Searching crystals of space group P-4m2 for a chosen band gap

Out of 9 crystals of space group P-4m2, one with a band gap of 0.816 eV is sought, within 0.200 eV. Each candidate is calculated in turn with r2SCANh in VASP. The crystal structures were relaxed beforehand with PBE.

The candidates and their known mean atomic masses are as follows.

```json
[
  {"candidate": "ZnCdTe2", "mean atomic mass (u)": 108},
  {"candidate": "ZrTiO4", "mean atomic mass (u)": 34},
  {"candidate": "Hg2TeSe", "mean atomic mass (u)": 152},
  {"candidate": "ZrSiO4", "mean atomic mass (u)": 31},
  {"candidate": "Zr3HfO8", "mean atomic mass (u)": 48},
  {"candidate": "In2AsP", "mean atomic mass (u)": 84},
  {"candidate": "InAlSb2", "mean atomic mass (u)": 96},
  {"candidate": "ZrHfO4", "mean atomic mass (u)": 56},
  {"candidate": "HgCdTe2", "mean atomic mass (u)": 142}
]
```

The search relies on a trend seen in earlier results for crystals of space group P-4m2. Those with a higher mean atomic mass mostly have a smaller band gap. The first calculation, for Hg2TeSe, gives 0.294 eV. The value lies below the target, so the next candidate needs a lower mean atomic mass. HgCdTe2, with 142 u, gives 0.632 eV. This is the crystal the search was aiming for.